The question is which strain along [0001] under uniaxial stress gives MgZn3S4 (P3m1) a mean nearest-neighbour distance of 2.3330 Å, to within 0.0010 Å, and it is answered by PET-MAD-S 1.6 calculations in UPET. Here the available settings are -3.6, -2.4, -1.2 and 0 %, and results exist for no others.

We begin at 0 % and obtain 2.3496 Å. The result up to now is too high. It is known that stretching a crystal usually moves its atoms apart, so the setting should be changed in that sense, and we therefore try -2.4 %, obtaining 2.3351 Å. The value moved the right way but not far enough. A run further on, at -3.6 %, gives 2.3292 Å. No available setting meets the tolerance. The settings -3.6 % and -2.4 % are neighbours and their results bracket 2.3330 Å, but both miss it by too much. The best we can offer is -2.4 %, which gives 2.3351 Å, while linear interpolation between the two places the target at roughly -2.8 %.